Worked example: a target band gap among crystals of space group C2/c that contain nitrogen

Among 13 crystals of space group C2/c that contain nitrogen, we seek a band gap of 1.56 eV, within 0.10 eV. Each trial is one r2SCAN calculation in GPAW.

From earlier calculations, the candidates have the following values of formation energy.

```
candidate   formation energy (eV/atom)
SrTe2C2N2                        -0.27
Mg3Al2N4                         -1.12
Hf4CN3                           -1.75
HfNb3N4                          -1.45
Zn3Al2N4                         -0.63
ZrTi2N3                          -1.88
Ti3CN2                           -1.66
Ta3NbN4                          -1.26
YSc2In2N5                        -1.21
SrC2S2N2                         -0.60
Sc2Al2InN5                       -1.30
SrSe2C2N2                        -0.45
Y3InN4                           -1.46
```

Use the trend found earlier for crystals of space group C2/c that contain nitrogen: a higher formation energy mostly means a larger band gap.

The first candidate is YSc2In2N5, with a band gap of 1.94 eV. This is too high, so a crystal with a lower formation energy comes next: Sc2Al2InN5, with a formation energy of -1.30 eV/atom. It gives 2.04 eV. The result for Sc2Al2InN5 moved away from the target, against the rule of thumb, so formation energy is not all that counts. The search goes on. Since the value is too high, Y3InN4 follows, its formation energy being lower at -1.46 eV/atom. It yields 1.60 eV. This is the crystal sought, found after three runs.